Task: among 10 crystals of two elements, find one whose elastic constant C11 is 73 GPa, within 10 GPa. The elastic constant C11 comes from PET-OMat-S calculations in UPET, done one at a time. The table below gives the volume per atom of every candidate, taken from earlier calculations.

| candidate | structure | volume per atom (Å³) |
|---|---|---|
| La2Ag17 | R-3m | 20.362 |
| Co4C | Pm-3m | 10.249 |
| HgP2 | P4_32_12 | 23.843 |
| Nb5P6 | P6_3/mcm | 17.215 |
| RuW7 | P-4m2 | 16.170 |
| RuTe2 | Pa-3 | 22.399 |
| In2Ir | antifluorite | 22.080 |
| TaGe | zinc blende | 24.941 |
| AgSn3 | P-6m2 | 25.328 |
| BP | wurtzite | 11.773 |

In crystals of two elements, as earlier results show, the elastic constant C11 mostly falls as the volume per atom rises: a larger volume per atom goes with a lower elastic constant C11. This guides the search. The first calculation, for TaGe, gives 90 GPa. Since the value is too high, AgSn3 is chosen next for its larger volume per atom, 25.328 Å³. It gives 71 GPa. The result meets the target value 73 GPa. This crystal is the one sought, found after two runs.